Goal: find which of 10 crystals of three elements has a volume per atom of 13.494 Å³, within 0.700 Å³. We calculate the volume per atom one candidate at a time with PBE+D3 in CP2K.

Here is the mean atomic mass for every candidate, known before the search:

| candidate | mean atomic mass (u) |
|---|---|
| SrAuSi3 (I4mm) | 73.77 |
| SnPbBr6 (R3) | 100.67 |
| In2BSb3 (Imm2) | 100.95 |
| CaMg2Sb2 (P-3m1) | 66.44 |
| MgCdSe2 (I-42d) | 73.66 |
| LiInO (P4/mmm) | 45.92 |
| Zn5HgS6 (P3m1) | 59.99 |
| MgCd5O6 (Cm) | 56.86 |
| Al3Sb2As (I-4m2) | 66.56 |
| CsLaS2 (R-3m) | 83.98 |

The choice is guided by earlier results for crystals of three elements, where a higher mean atomic mass mostly came with a larger volume per atom.

1. First candidate: SnPbBr6, with a volume per atom of 34.706 Å³.
2. Too high, so we chose LiInO, with a lower mean atomic mass of 45.92 u. It gives 13.465 Å³.

So this crystal is the one the search was after. Done after two runs.